# Selecting from crystals that contain magnesium by band gap

Among 10 crystals that contain magnesium, we look for one with a band gap of 1.4 eV within 0.1 eV. r2SCAN calculations in VASP 6.6.1 handle one candidate after the other.

Each candidate already has a formation energy from earlier calculations. The table collects these values.

| candidate | structure | formation energy (eV/atom) |
|---|---|---|
| Na2MgPb | P6_3/mmc | −0.2519 |
| Mg3Cd3As4 | P-43m | −0.3248 |
| Mg3PbS4 | Pm-3m | −1.2565 |
| Li2LuMg | Heusler | 0.1051 |
| CaMgTe4 | P2_1/c | −0.9511 |
| MgS2 | R-3m | −1.0160 |
| Mg3Zn2O5 | Immm | −2.4485 |
| Ca2MgSbN | P4/mmm | −1.1198 |
| MgZn3O4 | R-3m | −1.9284 |
| Mg2ZnCd2Hg3Te8 | Cm | −0.5367 |

The search draws on a trend from earlier results: crystals that contain magnesium with a higher formation energy mostly have a smaller band gap.

Mg3Cd3As4 comes first and gives a band gap of 0.4 eV. The result falls short of the target. We pick MgS2, with a lower formation energy of −1.0160 eV/atom, and obtain 1.4 eV. That matches the target of 1.4 eV within the tolerance, and the search ends after two runs.